**Finding the strain along [001] under uniaxial stress that gives BaSrZrTiO6 (F-43m) a wanted band gap**

At which strain along [001] under uniaxial stress does the band gap of BaSrZrTiO6 (F-43m) reach 4.61 eV, within 0.01 eV? We answer this with GLLB-SC calculations in GPAW. Before these calculations, the structures had been relaxed with a different method, r2SCAN. The choice is limited to 0, +1.5, +3 and +4.5 %, the only settings at which runs can be made.

We start at +4.5 % and get 4.54 eV. The first result, taken at an end of the range, was too low. That leaves settings on one side only, so we go on with +1.5 %, which yields 4.68 eV.

A linear estimate from the last two runs points to about +3.0 %, so we run at +3 %, the closest setting, and get 4.61 eV. The result is within the tolerance, so no more runs are needed. The search took three runs.